Finding the biaxial strain in the (0001) plane at which Al2GaInO6 (R3) reaches a target minimum direct gap

Calculations with PBEsol in VASP 6.6.1 are used to determine the biaxial strain in the (0001) plane at which the minimum direct gap of Al2GaInO6 (R3) equals 3.182 eV, within a tolerance of 0.010 eV. Each run must use one of the following settings: -3.6, -2.4, -1.2 and 0 %.

A first calculation is made at −3.6 %. The result is 3.337 eV.

An initial value above the target, obtained at the limit of the range, left settings on only one side to try. Next was −2.4 %: 3.273 eV.

A straight line through the last two runs reaches the target at about −0.7 %. The nearest available setting is −1.2 %, which gives 3.188 eV.

This agrees with the target of 3.182 eV within the tolerance, which concludes the search after three runs.